## Locating a prescribed formation energy within crystals of space group C2/m

Target: a formation energy of -2.3485 eV/atom, within 0.0800 eV/atom. Candidates: 11 crystals of space group C2/m. Method: PBEsol in the unnamed plane-wave code, one candidate per run.

Earlier calculations give the mean nearest-neighbour distance of each candidate:

| candidate | mean nearest-neighbour distance (Å) |
|---|---|
| TiMo2SnTe8 | 2.74 |
| NiCu5 | 2.49 |
| CrAsP | 2.35 |
| V2Mn2O7 | 1.80 |
| Y2ScCu3O6 | 1.91 |
| TiMo2SnSe8 | 2.54 |
| Ni3Sn4 | 2.57 |
| LiTa2AgTe6 | 2.78 |
| Sr4MnPdO6 | 2.13 |
| Ca2Mg4Te5S | 2.89 |
| TiMo2SnS8 | 2.41 |

The search is guided by earlier results for crystals of space group C2/m, in which a larger mean nearest-neighbour distance mostly came with a higher formation energy.

For TiMo2SnTe8, the first candidate, the formation energy is -0.2277 eV/atom. Since the value is above the target, the search moves to a smaller mean nearest-neighbour distance. Y2ScCu3O6, at 1.91 Å, yields -2.4018 eV/atom. This matches -2.3485 eV/atom within the tolerance. The search ends here.